The question here is which of 9 crystals that contain tin has a band gap of 3.19 eV, within 0.10 eV. We calculate the band gap one candidate at a time with PBE in CP2K. These calculations use structures that were relaxed with a different method, PBEsol.

The mean atomic mass is known for each crystal on the list:

<table>
<tr><th>candidate</th><th>structure</th><th>mean atomic mass (u)</th></tr>
<tr><td>Ge13Sn3</td><td>Cm</td><td>81.27</td></tr>
<tr><td>Sr2TiSnO6</td><td>I4/m</td><td>43.78</td></tr>
<tr><td>ZrSn3Se2S6</td><td>Cm</td><td>66.47</td></tr>
<tr><td>HfSnO4</td><td>Imma</td><td>60.20</td></tr>
<tr><td>Na2SiSnCO7</td><td>P2_1/m</td><td>26.40</td></tr>
<tr><td>Ni3Cu3Sn2</td><td>Amm2</td><td>75.52</td></tr>
<tr><td>Si2GeSn</td><td>P3m1</td><td>61.88</td></tr>
<tr><td>Si2Ge3SnN8</td><td>Imm2</td><td>36.06</td></tr>
<tr><td>SrCaTiSnO6</td><td>P4mm</td><td>39.03</td></tr>
</table>

For crystals that contain tin, earlier results suggest that a higher mean atomic mass mostly goes with a smaller band gap. That tells us which candidate to try.

We start with Ni3Cu3Sn2, and its band gap comes out as 0.00 eV. With the value below the target, Na2SiSnCO7 is tried next for its lower mean atomic mass of 26.40 u. The result is 3.26 eV. This result is close enough to 3.19 eV, which makes it the crystal we were after.